## Screening of crystals that contain indium for formation energy

The task is to identify which of 9 crystals that contain indium has a formation energy of -0.51 eV/atom, within 0.02 eV/atom. The formation energy is calculated for one candidate at a time with PBEsol in VASP.

Each candidate is listed below together with its known mean atomic mass.

| candidate | mean atomic mass (u) |
|---|---|
| InAgS2 (Pna2_1) | 71.70 |
| In3BiP2 (I-4m2) | 102.56 |
| V3InN4 (Pm-3m) | 40.46 |
| Y2InN3 (P-3m1) | 55.78 |
| LaIn2Fe (Cmmm) | 106.10 |
| InCd2PO2 (I4/mmm) | 67.10 |
| InAuSn2 (P-3m1) | 137.30 |
| Ti3In (P4/mmm) | 64.61 |
| InAgAu (half-Heusler) | 139.89 |

For crystals that contain indium, earlier results indicate that the formation energy is mostly higher where the mean atomic mass is higher. This trend is used to select the next candidate. The first candidate is InAgAu, whose formation energy comes out as -0.06 eV/atom. The result lies above the target, so In3BiP2 is taken next because of its lower mean atomic mass of 102.56 u. It gives -0.05 eV/atom. The value for In3BiP2 departs from the target in the direction opposite to that expected. Factors other than the mean atomic mass are therefore involved. The search is continued. To lower the result, the next crystal has a lower mean atomic mass: Y2InN3, at 55.78 u. Its calculation gives -1.22 eV/atom. With the result too low, a candidate with a higher mean atomic mass is selected, namely InCd2PO2 at 67.10 u. It yields -0.51 eV/atom. The search is therefore complete, with this crystal as the result after four runs.